# A screen of crystals of three elements for a chosen formation energy

We want to find which of 12 crystals of three elements has a formation energy of -3.2546 eV/atom, within 0.1000 eV/atom. We calculate the formation energy for one candidate at a time with PW91 in GPAW 26.7.0. Before the search, we collect the known mean atomic mass of every candidate in a table.

```
candidate	structure	mean atomic mass (u)
TaNbP2	Imm2	83.95
Zr3HfC4	Pm-3m	62.53
LaLuO3	P3m1	72.38
ScAgSe2	P4/mmm	77.69
YGaO3	R-3c	41.33
TaNbCo6	P-6m2	78.43
TiTaC2	P4/mmm	63.21
GaIn3Se4	I-42m	91.26
K5AgTe3	P-62m	76.24
ZrSiO4	Cmmm	30.55
ScAlO3	R3c	23.99
Ni2RuGe	Heusler	72.77
```

The choice follows a trend from earlier results. In crystals of three elements, the formation energy is mostly higher when the mean atomic mass is higher.

For the first candidate, Ni2RuGe, we obtain 0.1035 eV/atom.

To bring the result down, we look for a crystal with a lower mean atomic mass. ScAlO3, at 23.99 u, gives -3.2799 eV/atom.

That is close enough to -3.2546 eV/atom, and the search ends with this crystal.